Finding a target shear modulus among crystals of space group C2/m that contain oxygen

Using rigid-ion Morse in LAMMPS 22 Jul 2025, I compute the shear modulus of one candidate after another among 11 crystals of space group C2/m that contain oxygen until one is at 50 GPa to within 4 GPa. Listing the volume per atom of each candidate, taken from calculations done before:

```
candidate  volume per atom (Å³)
GeO2                        9.9
BaCa3O4                    15.2
SiGe3O8                     9.1
SrCa3O4                    14.4
Zr3GeO8                    11.9
GeSn3O8                    11.3
Si3GeO8                     8.6
Zr2TiSiO8                  11.1
MgZn4O5                     9.1
Li2ZnGeO4                   8.8
MgTiO3                     11.4
```

From what I have seen before for crystals of space group C2/m that contain oxygen, the shear modulus tends to fall as the volume per atom rises. I pick candidates on that basis. Candidate 1 is Zr3GeO8. Result: 123 GPa. Too high. I moved to BaCa3O4, whose volume per atom is larger (15.2 Å³), and got 50 GPa. This is within tolerance, so the search ends here after two runs.